Among 15 crystals of space group Amm2, a crystal with a Debye temperature of 256.12 K, within 20.00 K, was sought. Candidates were calculated one after another using MACE-MPA-0 in MACE 0.3.16.

Earlier calculations had already given volume per atom for every candidate. These values are listed below.

| candidate | volume per atom (Å³) |
|---|---|
| KScHf2O6 | 14.07 |
| Li8SiSnO8 | 10.29 |
| NiPt5SiGe3 | 15.66 |
| Ga2In2Sb3As | 31.38 |
| Y2Re4SiGeC2 | 15.96 |
| Al4SbAs3 | 24.73 |
| Zr3Ru2MoSi3 | 16.29 |
| Co2Cu3AgSn2 | 14.59 |
| Al4SiSnO10 | 10.39 |
| Ti3VCN3 | 9.36 |
| Ta2NbCN2 | 11.57 |
| Ti4Cr4CN7 | 8.88 |
| Al2In2SbAs3 | 27.80 |
| GaIn3Sb2P2 | 29.69 |
| Co5NiSi3 | 11.15 |

The choice was guided by earlier results for crystals of space group Amm2: in most of them, a larger volume per atom came with a lower Debye temperature.

KScHf2O6 was calculated first and gave 437.67 K.

The result was above the target, so the next candidate had a larger volume per atom. This was Al4SbAs3 (24.73 Å³), which gave 323.37 K.

The last two results, joined by a straight line, suggested a volume per atom of about 31.00 Å³. The next run was therefore for Ga2In2Sb3As, at 31.38 Å³, and gave 209.79 K.

A straight line through the last two results put the target at a volume per atom of about 28.67 Å³. Of the remaining candidates, Al2In2SbAs3 came nearest, with 27.80 Å³, and it gave 250.53 K.

This crystal was accepted as the one sought, which ended the search.